Which of the 12 crystals that contain copper reaches a mean nearest-neighbour distance of 1.9340 Å, within 0.0300 Å? The candidates are calculated in turn with LDA, using VASP 6.6.1.

The table below lists the candidates together with their mean atomic mass, which is already known.

| candidate | structure | mean atomic mass (u) |
|---|---|---|
| In4CuPd | P4/mmm | 105 |
| Ti2NiCu | P2_1/m | 54 |
| CuO | P4_2/mmc | 40 |
| Al8Cu3Rh | C2 | 42 |
| InCu3O2 | R-3m | 56 |
| InCuAgSn | P3m1 | 101 |
| Ti3AlCu2 | Pmmn | 50 |
| AlCuIr2 | P4/mmm | 119 |
| Al6CuIrMo | I4mm | 57 |
| ScInCu2O4 | P2/m | 44 |
| Cu3Ag3Sn2 | Pm | 94 |
| Co4NiCuS8 | F-43m | 44 |

Since earlier results for crystals that contain copper show that a higher mean atomic mass mostly comes with a larger mean nearest-neighbour distance, the candidates are chosen with this in mind. For Cu3Ag3Sn2, taken first, the result is 2.7067 Å. This is too high, so a crystal with a lower mean atomic mass is chosen next: CuO, with a mean atomic mass of 40 u. It gives 1.9087 Å. With this value the target of 1.9340 Å is met within the tolerance, and this crystal is taken as the one sought.